At what biaxial strain in the (001) plane does the density of AlGa5As6 (Cm) reach 4.71 g/cm³ within 0.01 g/cm³? Runs with PBE in GPAW 26.7.0 settle this. Calculations are available only at -1, -0.5, 0, +0.5 and +1 %, so the answer must be chosen from these settings.

Starting at 0 % gives 4.77 g/cm³. Because stretching a crystal usually lowers its density, a value that is too high calls for a move to +1 %. That setting gives 4.71 g/cm³. This meets the target of 4.71 g/cm³ within the tolerance, and no further runs are needed.